**Finding a crystal with a chosen electron affinity among single layers**

Which of 11 single layers has an electron affinity of 5.12 eV, within 0.09 eV? The electron affinity is calculated with LDA in Quantum ESPRESSO 7.5, one candidate at a time. The structures used were those relaxed previously with PBEsol, a separate method.

The band gap of every candidate is known from previous calculations and is tabulated as follows.

| candidate | band gap (eV) |
|---|---|
| PbPTe3 | 1.00 |
| TiS3 | 0.18 |
| SnO | 2.96 |
| GeSnSe2 | 0.96 |
| Sn2SeS | 0.96 |
| Pt3TeSe3S2 | 1.35 |
| SnTe | 0.53 |
| GeO | 2.01 |
| ZrHfSe4 | 0.30 |
| PbS | 1.51 |
| ZrS3 | 0.95 |

Within single layers, earlier data show that crystals with a larger band gap mostly have a smaller electron affinity. This is used to direct the search. Starting with SnO, the result is 2.74 eV. Since the result is too low, ZrS3 is chosen next for its smaller band gap of 0.95 eV. The result is 5.16 eV. This crystal is the one sought, and the search ends here.